Target minimum direct gap: candidates among crystals of three elements

The task is to find a minimum direct gap of 0.91 eV, within 0.10 eV, among 14 crystals of three elements. Candidates are calculated one at a time using r2SCAN+rVV10 in the unnamed code.

Earlier calculations already provide the mean nearest-neighbour distance for every candidate, listed here.

\begin{tabular}{lrr}
\hline
candidate & structure & mean nearest-neighbour distance (Å) \\
\hline
RuTeSe & Pmn2\_1 & 2.514 \\
W4SeS7 & P3m1 & 2.418 \\
Y2GeI2 & R-3m & 2.992 \\
ZnHgI4 & P-4m2 & 2.722 \\
TaGaO4 & P2/c & 1.921 \\
SrMoO4 & I4\_1/a & 1.905 \\
GaAlN2 & P-4m2 & 1.903 \\
Ga3B2P5 & R3m & 2.133 \\
ZnPbSe2 & P3m1 & 2.563 \\
MgHfN2 & P3m1 & 2.070 \\
SiSbTe3 & R-3 & 2.595 \\
SiPS3 & Pc & 2.087 \\
Bi2Te2Se & R-3m & 3.053 \\
MgSnSe2 & P4/nmm & 2.710 \\
\hline
\end{tabular}

The choice is guided by earlier results for crystals of three elements: where the mean nearest-neighbour distance is larger, the minimum direct gap is mostly smaller.

First, W4SeS7: the result is 1.40 eV. The result exceeds the target. We move to a larger mean nearest-neighbour distance and take ZnPbSe2 (2.563 Å), which yields 1.64 eV. The result for ZnPbSe2 moved away from the target, against the rule of thumb, so the mean nearest-neighbour distance is not all that counts. The search continues. Since the value is above the target, we turn to MgSnSe2, with a larger mean nearest-neighbour distance of 2.710 Å. It returns 0.85 eV. The result is close enough to 0.91 eV, and this crystal completes the search.